At what biaxial strain in the (0001) plane does the minimum direct gap of Zn2SeS (P3m1) come to 2.390 eV, to within 0.004 eV? I looked for it with HSE06, run in PySCF 2.15.1. I took structures that had already been relaxed with PBEsol. The settings available to me are 0, +1, +2 and +3 %, and nothing in between.

Starting at 0 %, I got 2.438 eV. Since the first run already used a setting at the end of the range, there was nowhere to go but back. Its value had been too high. I moved to +1 %. That run gives 2.421 eV. A linear estimate through the last two runs points to about +2.8 %. +3 % is the nearest setting available, and it gives 2.350 eV. The linear estimate from the last two runs is about +1.9 %. I used +2 %, the closest setting, and got 2.391 eV. That is close enough to the target of 2.390 eV, and I stopped there.